At what biaxial strain in the (10-10) plane does the volume per atom of MgZn7O8 (R3m) come to 11.76 Å³, within 0.01 Å³? To answer this, we carried out PET-OMAD-S calculations with UPET. Only the settings -1.5, -1, -0.5 and 0 % are accessible in these calculations.

We started at 0 %, which gives 11.81 Å³.

At this point the value is too high. It is known that stretching a crystal usually gives it more volume. Following this, we chose −0.5 %, which gives 11.76 Å³. That result lies within the tolerance, so the search stops after two runs.